This search looks for the biaxial strain in the (0001) plane that brings the density of WMoSe4 (P-6m2) to 8.22 g/cm³, to within 0.02 g/cm³, using PBE+D3(BJ) in VASP 6.6.1. Because runs can only be performed at -1.6, -0.8, 0, +0.8 and +1.6 %, the question comes down to choosing among these settings.

A first calculation at 0 % yields 8.32 g/cm³. It is known that stretching a crystal usually lowers its density. Since the value found so far is too high, the search shifts accordingly to +1.6 %, where the result is 8.11 g/cm³. Fitting a straight line to the last two points puts the target near +0.76 %. At +0.8 %, the nearest setting available, the result is 8.22 g/cm³. This is within the tolerance of the target value, so no further runs are needed.